Search over the thickness of a film with (001) faces for BaCl2 (Pnma), target mean nearest-neighbour distance 3.041 Å, tolerance 0.002 Å. Method r2SCAN, program VASP. Settings that can be run are limited to 4.7, 9.4, 14 and 18.7 Å.

Run 1, at 9.4 Å, gives 3.057 Å.

Too high. One run does not show which way to go, so a second run at 4.7 Å: 3.042 Å.

The target was 3.041 Å, and this result is within tolerance. Done.